### Finding the biaxial strain in the (001) plane that sets the electronic permittivity of TiO2 (I4_1/amd)

This search looks for the biaxial strain in the (001) plane at which the electronic permittivity of TiO2 (I4_1/amd) comes to 5.98, within 0.01. Each run uses r2SCAN+D3(BJ) in the unnamed plane-wave code. Only the values -2, -1, 0, +1 and +2 % can be sampled in the calculations.

The starting point is -2 %. It gives 5.94. Run one used the outermost setting, and the value came out too low. The remaining settings are all on one side. The search moved to 0 %. This run gave 6.01. The last two runs, joined by a straight line, point to about -0.9 %. At -1 %, the nearest available setting, the result is 5.97. This result lies close enough to the target of 5.98. The search stops after three runs.